The goal is a lattice parameter a of 2.6799 Å for CoPtW2 (Pmm2), within 0.0010 Å, by adjusting the pressure. The runs below were done with PBEsol in GPAW. Of all the settings one might want, only 0, 2, 4 and 8 GPa can actually be computed.

The first run, at 0 GPa, gives 2.6913 Å. Here it helps to recall that pressure usually shortens the lattice parameters. The value is currently too high, so the next run uses 2 GPa and gives 2.6856 Å. Fitting a straight line to the last two runs gives roughly 4.0 GPa. Taking the nearest available setting, 4 GPa, the result is 2.6803 Å. This result is close enough to 2.6799 Å, and the search ends after three runs.